The task is to find, among 9 crystals of space group I4/mcm, a crystal with a density of 6.89 g/cm³ within 0.20 g/cm³. We calculate one candidate after another with PET-OMat-S, using UPET.

The following table gives the mean atomic mass for each candidate, which is known before the search.

```
candidate,mean atomic mass (u)
Sc2Co,49.6
CdPbSe2,119.4
NiSi2,38.3
CrCdF4,40.1
ScAlO3,24.0
ZnPbSe2,107.6
Mn5SiB2,40.5
MnCo2,57.6
HgPbSe2,141.4
```

To choose the next candidate, I rely on earlier results for crystals of space group I4/mcm: those with a higher mean atomic mass mostly have a higher density.

Our first calculation treats MnCo2 and gives a density of 8.58 g/cm³.

This is above the target, so we pick a crystal with a lower mean atomic mass next: ScAlO3, with a mean atomic mass of 24.0 u. It gives 4.14 g/cm³.

Drawing a straight line through the last two points, we find the target at a mean atomic mass of roughly 44.8 u. We choose Mn5SiB2, whose mean atomic mass of 40.5 u lies closest, and obtain 6.79 g/cm³.

The result falls within the tolerance, so this is the crystal the search is after.